**Finding the biaxial strain in the (0001) plane that gives GeC (P3m1) a wanted density**

We want the density of GeC (P3m1) to be 5.9 g/cm³, within 0.1 g/cm³, and vary the biaxial strain in the (0001) plane to get there. The calculations use r2SCAN+rVV10 in VASP. Only the following settings can be run: -3, -2, -1 and 0 %.

Starting at −1 %, the value comes out as 5.6 g/cm³. So far the result is too low. From physics we know that stretching a crystal usually lowers its density. Following that, the next run is at −2 %, which gives 5.7 g/cm³. Not far enough yet. The next setting, −3 %, lies further in the same direction and gives 5.9 g/cm³. The result falls within the tolerance. No further runs are needed.